Identifying a crystal with a required ionisation energy among films with (001) faces

We sought, among 11 films with (001) faces, a crystal with an ionisation energy of 6.79 eV, within 0.07 eV. The ionisation energy was calculated for one candidate at a time with LDA in VASP. The structures employed here were taken from earlier relaxations performed with PBE.

Earlier calculations provide the band gap for every candidate. These values are collected in the following table.

```
candidate	crystal structure	film	band gap (eV)
LaNbO4(001)	I4_1/a	8.8 Å	3.79
MgGeO3(001)	C2/m	11.8 Å	2.41
SiGeO4(001)	P2_1	21.4 Å	2.41
Ge(001)	diamond	4.3 Å, H-capped	1.85
CsAlBr4(001)	Pnma	10.3 Å	4.05
TiO2(001)	–	9 Å, O at the surface	2.38
ScTaO4(001)	P2/c	7.7 Å	2.87
Zr3HfO8(001)	Immm	10.4 Å	2.54
ZrO2(001)	P2_1/c	8.0 Å	3.80
Sc2AlN3(001)	Immm	18.5 Å	0.58
AgCl(001)	rock salt	14.0 Å	0.76
```

Among films with (001) faces, a larger band gap has in earlier results mostly gone with a higher ionisation energy. The selection of candidates was guided accordingly. The first calculation, for ZrO2(001), yields an ionisation energy of 7.46 eV. Being above the target, this result points to a smaller band gap. LaNbO4(001), with 3.79 eV, was therefore calculated next and gives 7.22 eV. As the result exceeds the target, we turned to ScTaO4(001), whose band gap is smaller (2.87 eV). The calculated value is 6.84 eV. This crystal is therefore the one sought, and the search ends here.